Screening crystals with the zinc-blende structure by band gap

We have 12 crystals with the zinc-blende structure and want one whose band gap is 1.22 eV, give or take 0.10 eV. We calculate the band gap for one candidate after another with PBE in FLEUR. The structures we start from come out of an earlier relaxation with r2SCAN, not with the method used here.

We already know the mean atomic mass of every candidate, so we list it here:

| candidate | mean atomic mass (u) |
|---|---|
| MgSe | 52 |
| GaBi | 139 |
| GaSi | 49 |
| CuI | 95 |
| AlN | 20 |
| BAs | 43 |
| SiC | 20 |
| CdS | 72 |
| InAs | 95 |
| AgI | 117 |
| GaAs | 72 |
| AuI | 162 |

We lean on a trend from earlier results. In crystals with the zinc-blende structure, the ones with a higher mean atomic mass mostly show a smaller band gap, and that tells us where to look.

We begin with GaSi and get 0.00 eV. That lands too low. We choose AlN, which has a lower mean atomic mass of 20 u, and get 3.32 eV. The linear estimate from our last two results points to a mean atomic mass of about 38 u. We take BAs, nearest at 43 u, and get 1.19 eV. This crystal meets 1.22 eV, and we need to look no further.